Here the target is an effective hole mass of 0.211 mₑ for Ga3InSe4 (P3m1), within 0.006 mₑ, and the quantity we vary is the biaxial strain in the (0001) plane. Calculations are done with PBE+D3(BJ) in GPAW 26.7.0. Keep in mind that calculations are available only at -2, -1, 0 and +1 %, so the answer has to be one of these settings.

A first run at +1 % gives 0.127 mₑ.
A value that is too low at an extreme setting leaves only one direction open. Accordingly, -1 % was examined next, and it gave 0.213 mₑ.
That is within the tolerance, which ends the search after two runs.